In this section, 10 crystals with the zinc-blende structure were searched for one with a Debye temperature of 407.84 K to within 10.00 K. The runs were made one after another with SevenNet-l3i5 in SevenNet 0.13.0.

For each candidate, the mean nearest-neighbour distance was available from previous calculations, as the table shows.

| candidate | mean nearest-neighbour distance (Å) |
|---|---|
| BAs | 2.087 |
| InN | 2.191 |
| ZnO | 2.004 |
| CdTe | 2.869 |
| GeSn | 2.658 |
| AlP | 2.382 |
| AlSb | 2.701 |
| CdO | 2.233 |
| SnC | 2.204 |
| MnSe | 2.573 |

Previous results had indicated that, among crystals with the zinc-blende structure, a larger mean nearest-neighbour distance usually meant a lower Debye temperature, and candidates were chosen with this in view.

The first crystal calculated was BAs. Its Debye temperature came out at 467.47 K. As the value was above the target, SnC was calculated next, having a larger mean nearest-neighbour distance, 2.204 Å. It gave 412.86 K. This crystal was therefore the one sought, and the search ended after two runs.